## Setting the lattice parameter a of CdO (zinc blende) through the share of Cd replaced by Mg

Which share of Cd replaced by Mg gives CdO (zinc blende) a lattice parameter a of 4.75 Å, within 0.03 Å? Runs with MACE-MPA-0 in MACE settle the question. Calculations are available only at the following settings: 0, 25, 50, 75 and 100 %.

A first run is made at 25 %. It gives 5.00 Å.

The result lies above the target, and one run cannot show which way to move. The run at 75 % gives 4.74 Å.

The target of 4.75 Å is thus met within the tolerance, and the search stops here.